## Target lattice parameter c for HfSnSe2S2 (P3m1): search over pressure

This search targets a lattice parameter c of 11.6197 Å, within 0.0300 Å, for HfSnSe2S2 (P3m1), varying the pressure. All runs use PBE+D3(BJ) in VASP. Runs can be performed at 0, 1, 2 and 4 GPa, and at no other setting.

Run 1 is made at 0 GPa and gives 11.9981 Å.

It is known that pressure usually shortens the lattice parameters. As the value was too high, the search moved to 1 GPa, and the result was 11.7656 Å.

The linear estimate from the last two runs is about 1.6 GPa. The run is made at 2 GPa, the nearest available setting, and gives 11.5990 Å.

This is within the tolerance, and the search was stopped after three runs.